The question for Si (diamond) is this: at which biaxial strain in the (001) plane does its mean nearest-neighbour distance come to 2.353 Å, within 0.001 Å? Calculations with LDA in CP2K will tell us. Here the choice is limited: a run can be performed at -1, 0, +1 and +2 %, and at no other setting.

Our first run is made at +1 % and returns 2.343 Å.
So far the result is too low. Physics tells us that stretching a crystal usually moves its atoms apart, and following that hint we move to +2 %, where the value comes out at 2.353 Å.
That falls within the tolerance, so no further runs are needed, and the search is complete after two runs.